**Density of Mo2SiC (P-6m2) as a function of share of Mo replaced by W**

The density of Mo2SiC (P-6m2) depends on the share of Mo replaced by W. The setting at which it reaches 10.789 g/cm³, within 0.300 g/cm³, is located here by calculations with PBEsol in GPAW. It should be understood that results can be obtained solely at 0, 33.3, 50, 83.3 and 100 %.

The first run, at 33.3 %, gives 9.781 g/cm³. The result lies below the target. To establish which way to move, a second run is made at 83.3 %, yielding 12.665 g/cm³. On a linear estimate from the preceding two runs, the target should be met near 51 %. The next run is at 50 %, the nearest setting available, and gives 10.746 g/cm³. This value lies within the tolerance, so no further runs are needed.